# Finding a suitable density among crystals that contain tungsten

Which of 10 crystals that contain tungsten has a density of 7.1 g/cm³, within 0.4 g/cm³? To answer this, we calculate the density with r2SCAN in VASP 6.6.1, one candidate at a time.

We start from the mean atomic mass, which is known for all candidates. It is listed here:

| candidate | mean atomic mass (u) |
|---|---|
| Sr2WMoO6 (Fm-3m) | 55 |
| W2C (CdI2 type) | 127 |
| WMoN2 (Imm2) | 77 |
| AlPtW6 (Pm-3) | 166 |
| ZrW3Si4Ge (Cm) | 92 |
| WP2 (Pa-3) | 82 |
| Ta2WMoN4 (P3m1) | 87 |
| Ta2W3 (Fmmm) | 183 |
| HfTa2W2C5 (Imm2) | 97 |
| ZrWMoN3 (Cmc2_1) | 69 |

Since earlier results for crystals that contain tungsten show that a higher mean atomic mass mostly goes with a higher density, we can use the mean atomic mass to guide the choice.

The first candidate is WP2, with a density of 7.9 g/cm³.

This is too high, so a crystal with a lower mean atomic mass comes next: WMoN2, with 77 u. It gives 12.5 g/cm³.

WMoN2 does not behave as the rule of thumb predicts, since its result moved away from the target. So other factors besides the mean atomic mass play a part, and the search continues. As the value is too high, the search moved to a lower mean atomic mass, choosing Sr2WMoO6 (55 u). The calculation gave 7.1 g/cm³.

This matches the target within the tolerance, so this crystal is the one we were looking for.